Searching crystals of space group P-1 for a target mean nearest-neighbour distance

The target is a mean nearest-neighbour distance of 2.133 Å, within 0.020 Å, and the candidates are 10 crystals of space group P-1. Calculations with PET-MAD-S 1.6 in UPET are run for one candidate after another.

For all candidates, the mean atomic mass is available before the search begins. The values are as follows.

```
candidate	mean atomic mass (u)
Hf2NbVN4	69.61
AlCu	45.26
AgSnF6	42.57
HfWSiGeO8	49.25
AlAgPt2F12	47.06
Ta2NbWS8	74.59
AlAuPt2F12	52.63
TaVO5	44.56
Ca4Zr3HfTe12	107.18
AlCuPt2F12	44.29
```

The choice of candidates is guided by earlier results for crystals of space group P-1: there, a higher mean atomic mass mostly comes with a larger mean nearest-neighbour distance.

The first candidate is TaVO5, with a calculated mean nearest-neighbour distance of 1.794 Å. The last result falls short of the target, so AlAuPt2F12 is calculated next, with a higher mean atomic mass of 52.63 u. It gives 1.892 Å. By a straight line through the two latest results, the target lies near a mean atomic mass of 72.48 u. So next is Ta2NbWS8, at 74.59 u: 2.414 Å. From the last two points, a straight line predicts a mean atomic mass of roughly 62.77 u. The nearest remaining crystal is Hf2NbVN4, with 69.61 u. It yields 2.137 Å. That meets the target of 2.133 Å within the tolerance, and the search stops after four runs.